## Choosing among crystals of space group I4mm to match a set density of states near the Fermi level

Using RPBE in SIESTA 5.4.2, we look through 11 crystals of space group I4mm one by one for a density of states near the Fermi level of 0.78 states/eV per atom, within 0.02 states/eV per atom. For the structures, we used geometries relaxed with PBE.

For every candidate, the mean atomic mass is known in advance and is listed below.

| candidate | mean atomic mass (u) |
|---|---|
| CoNiMoSi6 | 42.45 |
| CoNiRuSi6 | 43.02 |
| LaNi2SiPb | 98.32 |
| ZrTi3NbN5 | 39.78 |
| LaZnNi2Si | 69.95 |
| LaNi2SiSn | 80.62 |
| LaGaNi2Si | 70.82 |
| BaFe2AsP | 70.98 |
| LaNi2SiBi | 98.67 |
| CoNiIrSi6 | 53.15 |
| ZrTi3VN5 | 35.58 |

For crystals of space group I4mm, previous results suggest that the density of states near the Fermi level is usually higher when the mean atomic mass is higher. This steers the search.

Starting with ZrTi3NbN5, the result is 0.41 states/eV per atom. The result is too low. Choosing a higher mean atomic mass, we take LaNi2SiSn, whose mean atomic mass is 80.62 u, and get 0.77 states/eV per atom. That matches the target of 0.78 states/eV per atom, and the search stops after two runs.